Calculations with PBE in GPAW were used to find at which pressure the mean nearest-neighbour distance of GeSnN2 (R-3m) came to 2.287 Å, within 0.002 Å. Runs were possible only at 0, 2.5, 5 and 7.5 GPa.

The search began at 0 GPa, which gave 2.314 Å. The last value was too high. The next setting, 2.5 GPa, was taken from the side indicated by the fact that pressure usually brings the atoms closer together, and the run gave 2.303 Å.

A straight line through the last two runs reached the target at about 6.1 GPa. The nearest available setting was 5 GPa, which gave 2.293 Å. The straight line through the two latest points met the target at about 6.5 GPa. At 7.5 GPa, the nearest available setting, the result was 2.283 Å. The search ended without a match. Settings 5 GPa and 7.5 GPa are neighbours, and their results bracketed 2.287 Å, yet both fell outside the tolerance. 7.5 GPa came closest at 2.283 Å, and linear interpolation placed the target near 6.5 GPa.

The following table records every run described above, in order of execution.

| pressure (GPa) | mean nearest-neighbour distance (Å) |
|---|---|
| 0 | 2.314 |
| 2.5 | 2.303 |
| 5 | 2.293 |
| 7.5 | 2.283 |